Here we search among 13 crystals that contain phosphorus for one with a minimum direct gap of 1.168 eV, within 0.050 eV. Each candidate is calculated in turn with WC in GPAW 26.7.0. The crystal structures had been relaxed with r2SCAN before these calculations. Each candidate comes with a known mean atomic mass, as listed below.

| candidate | mean atomic mass (u) |
|---|---|
| GaInP2 (P-4m2) | 62 |
| Al2InP3 (Imm2) | 44 |
| Ga2In2AsP3 (Pm) | 67 |
| In5AsP4 (Cm) | 77 |
| MgGeAsP (I2_12_12_1) | 51 |
| CaZn2P2 (P-3m1) | 47 |
| Al4SbP3 (Cm) | 40 |
| AlIn2SbP2 (Imm2) | 73 |
| Al5Ga3As4P4 (Cm) | 48 |
| Nb2VPO10 (Pm) | 31 |
| Ba3AsPO8 (R3m) | 50 |
| MgSiAsP (I2_12_12_1) | 40 |
| AlGa2As2P (P3m1) | 58 |

Earlier results for crystals that contain phosphorus show that those with a higher mean atomic mass mostly have a smaller minimum direct gap, and we use this to guide the choice. Our first choice is Ba3AsPO8. Its minimum direct gap is 4.645 eV. To bring the result down, we choose In5AsP4, whose mean atomic mass is higher at 77 u. The calculation gives 0.240 eV. A straight line through the last two results puts the target at a mean atomic mass of about 71 u. Of the candidates left, AlIn2SbP2 comes nearest (73 u), and it gives 0.227 eV. For AlIn2SbP2 the result moved the wrong way, against the rule of thumb, which shows that the mean atomic mass does not settle everything. The search continues. To bring the result up, we choose GaInP2, whose mean atomic mass is lower at 62 u. The calculation gives 0.888 eV. Drawing a straight line through the last two points, we expect the target at a mean atomic mass of roughly 57 u. AlGa2As2P, with 58 u, is nearest among those left. Its result is 1.015 eV. A linear estimate from the last two results places the target near a mean atomic mass of 53 u. The closest remaining candidate is MgGeAsP, at 51 u, which gives 1.159 eV. This is the crystal we were looking for, and the search ends here.